Among 14 crystals that contain oxygen, we are looking for a band gap of 1.242 eV, within 0.200 eV, calculating one candidate after another with PBEsol in CP2K 2026.2. Before these calculations, we relaxed all structures with LDA. The table gives the known mean atomic mass of each candidate.

```
candidate  structure  mean atomic mass (u)
Ba2TiNbO6     P4/mmm                  51.1
Sr2TiSnO6     P4/mmm                  43.8
AlInO3          C2/m                  38.0
CaMgSi2O6       C2/c                  21.7
HfO2          P2_1/c                  70.2
Li2NbOsO6         R3                  39.3
ZnSnO3           R-3                  46.4
ZrO2          Pca2_1                  41.1
NbAlO4         P-4m2                  30.6
Li8TiO6       P6_3cm                  13.3
ZrO2        P4_2/nmc                  41.1
ZrTiGe2O6     P4/mmm                  38.0
SiGeO4          P2_1                  27.5
RuSnPb2O6     P4/mmm                  73.0
```

Earlier results for crystals that contain oxygen show that those with a higher mean atomic mass mostly have a smaller band gap. We use this to guide the choice.

Starting with Sr2TiSnO6, we get a band gap of 3.007 eV. Too high. Going to a higher mean atomic mass, we tried Ba2TiNbO6 (51.1 u) and got 0.000 eV. From the last two points, a straight line suggests a mean atomic mass of about 48.1 u. We picked ZnSnO3, the closest remaining candidate at 46.4 u, and got 1.417 eV. That matches the target of 1.242 eV, so this crystal is our answer and the search is done.